I ask at which pressure the lattice parameter a of LaScO3 (P3m1) reaches 3.649 Å, within 0.003 Å, and answer this with PBEsol calculations in VASP. For this question I was limited to 0, 3, 6 and 12 GPa.

My first run, at 0 GPa, gives 3.679 Å.

At this point my result was too high. It is known that pressure usually shortens the lattice parameters, so the next setting I chose was 3 GPa, and it yielded 3.663 Å.

Following a straight line through the last two runs, the target should lie near 5.6 GPa. The nearest available setting, 6 GPa, gives 3.648 Å.

This is close enough to 3.649 Å to meet the tolerance, and I stopped there.

The runs are summarized below in the order in which they were made.

| pressure (GPa) | a (Å) |
|---|---|
| 0 | 3.679 |
| 3 | 3.663 |
| 6 | 3.648 |